Screening crystals that contain strontium for a crystal with a given elastic constant C44

Which of 12 crystals that contain strontium has an elastic constant C44 of 90.4 GPa, within 3.0 GPa? We answer this by calculating candidates one by one with PBEsol in VASP. The table below lists the formation energy of each candidate, taken from earlier calculations.

```
candidate,structure,formation energy (eV/atom)
SrMg2InGe,I4mm,-0.41
SrZrO3,P4/mbm,-3.40
SrAgTeF,P4/nmm,-1.95
Sr2SiO4,I4/mmm,-2.97
SrWO3,cubic perovskite,-2.48
Sr2TiO4,I4/mmm,-3.18
SrAuO2,P4/mmm,-1.51
SrGe4,I4/mmm,-0.24
SrAg2Se2,P-3m1,-0.86
RbSrCO3F,P-6m2,-2.49
SrNi2O6,P-31m,-1.10
SrGe2PbO6,Fm-3m,-1.90
```

Earlier results for crystals that contain strontium show that those with a higher formation energy mostly have a lower elastic constant C44. This guides the choice of the next candidate.

The search opens with SrAuO2, whose elastic constant C44 is 25.8 GPa. The result is too low. Following the rule of thumb, we pick Sr2TiO4, which has a lower formation energy of -3.18 eV/atom, and obtain 69.7 GPa. That falls short, so a crystal with a lower formation energy is next. For SrZrO3, with a formation energy of -3.40 eV/atom, we find 90.4 GPa. The result agrees with 90.4 GPa within the tolerance, so this is the crystal that was sought.